# Finding the pressure that gives Sr2ZrSnO6 (P4/mmm) a chosen lattice parameter c

Our goal: tune the pressure until the lattice parameter c of Sr2ZrSnO6 (P4/mmm) comes to 4.0698 Å, to within 0.0050 Å. Each run is a CHGNet 0.3.0+D3(BJ) calculation done in the chgnet package. The list of possible settings is short: 0, 3, 6, 9 and 12 GPa. Nothing outside that list can be run.

We begin at 0 GPa, which gives 4.1520 Å. The result is too high. It helps to recall that pressure usually shortens the lattice parameters. Following that, we try 6 GPa, which gives 4.0984 Å.

If we draw a straight line through the last two points, it hits the target near 9.2 GPa. So we run at 9 GPa, the closest available setting, and get 4.0727 Å. That is within the tolerance, and the search stops after three runs.